Among 10 films that contain phosphorus, I looked for an ionisation energy of 5.529 eV to within 0.040 eV, calculating one candidate at a time with r2SCAN in VASP 6.6.1.

I started from earlier calculations, which provide the mean nearest-neighbour distance of every candidate, as listed below.

```
candidate         crystal structure   film  mean nearest-neighbour distance (Å)
AlIn2P2N(11-20)                P3m1  7.7 Å                               2.2284
Al3AsPN(010)                   Imm2  5.5 Å                               2.1146
AlGa4As4P(100)                 Imm2  8.0 Å                               2.3949
CaZn2P2(11-20)                P-3m1  4.0 Å                               2.4369
Na3PN2O6(010)                  Imm2  5.2 Å                               1.5954
Ba2TlPCl2(11-20)              P-6m2  8.9 Å                               3.0233
B5Sb2AsP2(11-20)                R3m  3.4 Å                               1.9499
In3As2P(100)                  I-4m2  8.5 Å                               2.5812
AlInAsP(100)                 Pmn2_1  4.1 Å                               2.3773
Al4GaAsP4(010)                   Cm  5.8 Å                               2.3433
```

Earlier results for films that contain phosphorus show that those with a larger mean nearest-neighbour distance mostly have a lower ionisation energy, and I used this to guide my choice.

The search opens with B5Sb2AsP2(11-20), whose ionisation energy turns out to be 5.612 eV.

The result is above the target, so I picked AlIn2P2N(11-20), whose mean nearest-neighbour distance is larger at 2.2284 Å. It gives 5.532 eV.

This is the crystal I was looking for, and the search ends after two runs.